Search for a target formation energy among crystals of four elements

To find which of 15 crystals of four elements has a formation energy of -1.715 eV/atom within 0.100 eV/atom, candidates are calculated singly with r2SCAN in VASP 6.6.1.

Earlier calculations provide the mean nearest-neighbour distance of all candidates. They are listed here.

```
candidate,structure,mean nearest-neighbour distance (Å)
NiWPb2O6,I4/m,2.084
HfTa2Nb2Ge5,R3m,2.614
MgTaVO6,Cm,1.816
ScInAsN,P3m1,2.288
La2AlFeO6,P4/mmm,2.057
AlGa3P2N2,Cm,2.062
Li6VBr7Cl,I4mm,2.646
Hf2Nb2CN3,R-3m,2.232
Zn4Si3SnP8,C2,2.292
SiGeSn2O8,I-4m2,1.754
GaAsTeS2,Imm2,2.357
GaTlTeS,Fmmm,2.841
ScAlCO,R-3m,1.990
AlAgW2O8,P2/c,1.870
AlInCo4B4,Cmmm,2.001
```

The choice among crystals of four elements is guided by earlier results. Within crystals of four elements, a larger mean nearest-neighbour distance mostly comes with a higher formation energy. The first candidate is Hf2Nb2CN3, with a formation energy of -1.402 eV/atom. With the value too high, the next candidate is NiWPb2O6, with a smaller mean nearest-neighbour distance (2.084 Å). It yields -1.728 eV/atom. This is the crystal that was looked for, and the search ends.